Here it is shown how one of 12 crystals of four elements can be found with a mean nearest-neighbour distance within 0.03 Å of 2.34 Å. Each calculation is made with PET-MAD-S 1.6 in UPET and covers a single candidate.

For all candidates, the mean atomic mass is known in advance. It is given in the table below.

```
candidate    structure  mean atomic mass (u)
GaIn3Sb3As        Pmm2                106.80
Cd6Te3Se2S        C2/m                103.94
Cs2HgBiF6        Fm-3m                 78.94
TiRuMo2N2         Imm2                 61.48
Al3In3Sb4N2       P3m1                 78.37
Pb5Te2Se2S         R3m                148.12
Zr3HfTiN5         Imm2                 57.01
CdPb3Te3S         Pmm2                143.61
Zn6CdTe4Se3        R3m                 89.43
ScAl2GaN4         P3m1                 28.08
Sc2AlIn3N6        Pmmm                 45.45
AlGa3Sb2N2          Cm                 63.46
```

From earlier results it is known that, for crystals of four elements, the mean nearest-neighbour distance is mostly larger when the mean atomic mass is higher. This rule, which is limited to crystals of four elements, is followed here. First, Sc2AlIn3N6 is calculated, and a value of 2.23 Å is found. A higher mean atomic mass should bring the value up, so Zr3HfTiN5 is chosen, with 57.01 u. Its result is 2.23 Å. The result lies below the target. For this reason AlGa3Sb2N2 is taken next, as its mean atomic mass is higher (63.46 u). A value of 2.12 Å is obtained. With AlGa3Sb2N2, the search has moved away from the target, contrary to the rule of thumb. Mean atomic mass is thus only a rough guide, and further candidates are tried. A higher mean atomic mass should bring the value up, so Zn6CdTe4Se3 is chosen, with 89.43 u. Its result is 2.55 Å. A straight line through the last two results puts the target at a mean atomic mass of about 76.75 u. Of the remaining candidates, Al3In3Sb4N2 comes nearest, with 78.37 u, and gives 2.35 Å. This result lies within the tolerance, and the search among the crystals is stopped here after five runs.